To find where the formation energy of Bi5SbTe9 (Cm) equals -0.4448 eV/atom within 0.0100 eV/atom, we vary the share of Te replaced by S and calculate each setting with rev-vdW-DF2 in VASP 6.6.1. We compute this quantity only at 0, 11.1, 55.6, 77.8 and 100 %.

Starting at 77.8 %, we obtain a value of -0.4029 eV/atom.

Being too high, this result needs a second run to indicate the direction. At 55.6 %, we obtain -0.3183 eV/atom.

We reverse direction and run at 100 %, because the last step led away from the target, and obtain -0.4504 eV/atom.

With this value inside the tolerance around the target of -0.4448 eV/atom, the search concludes.

Between the runs, an interpolation gives exactly -0.4448 eV/atom at roughly 97.4 %.